This section seeks the strain along [11-20] under uniaxial stress at which BN (P6_3/mmc) attains a transverse strain of -0.074 %, to within 0.008 %, using LDA as implemented in SIESTA. Calculations are available only at -2, -1, +1 and +2 %, so the answer can be given only in terms of these settings.

The first setting tried is -2 %, which gives 0.081 %.

It is established that a crystal that is stretched in one direction usually shrinks across it. As the value found up to this point is too high, the search continued at -1 %, where the calculation gave 0.040 %.

A linear estimate from the two latest runs gives about +1.8 % for the target, and the nearest available setting, +2 %, produces -0.073 %.

This falls within the tolerance around the target of -0.074 %, so the search closes after three runs.